Calculations with PET-OMat-S in UPET are made, one candidate after another, to find which of 11 crystals that contain gold reaches a maximum zone-centre phonon frequency without LO shift of 247 cm⁻¹ within 20 cm⁻¹. Known in advance for all candidates is the mean atomic mass, as listed here:

| candidate | structure | mean atomic mass (u) |
|---|---|---|
| Mn3AuIrMo3 | Pm | 105.2 |
| Ni2CuAu3Sn2 | Amm2 | 126.2 |
| CuAuBiSb | P3m1 | 147.8 |
| AlFeAu2O4 | R-3m | 67.6 |
| CsNaAu2 | P4/mmm | 137.5 |
| AgAu4Sn | P-6m2 | 169.1 |
| Au4BrN | P-43m | 147.0 |
| AuSnBi | P3m1 | 174.9 |
| In4AuPd | P4/mmm | 127.1 |
| In2NiAu | P2/m | 121.3 |
| CuAu2Br2Cl | P3m1 | 108.8 |

For crystals that contain gold, previous results indicate that the maximum zone-centre phonon frequency without LO shift is mostly lower where the mean atomic mass is higher. The choice of the next candidate is based on this trend.

The search begins with In4AuPd. Its maximum zone-centre phonon frequency without LO shift is calculated to be 155 cm⁻¹.

The value lies below the target. The search therefore turns to Mn3AuIrMo3, whose mean atomic mass of 105.2 u is lower, and obtains 257 cm⁻¹.

This value agrees with the target of 247 cm⁻¹ within the tolerance, so this crystal is the one sought.